This section searches for the thickness of a film with (100) faces at which GeO2 (rutile) has a minimum direct gap of 2.8 eV, within 0.1 eV. The runs use PBEsol+D3(BJ) in GPAW. Before these calculations, the crystal structures had been relaxed with r2SCAN. No values are stored for settings other than 4.4, 6.6, 8.9 and 11.1 Å.

At 6.6 Å, the starting run gives 2.4 eV.

One run cannot show the direction, and this one came out too low. The next run, at 11.1 Å, gives 2.0 eV.

Moving in this direction took the value further from the target, so the next run switches sides to 4.4 Å. It gives 2.8 eV.

This is within the tolerance, so the search ends here.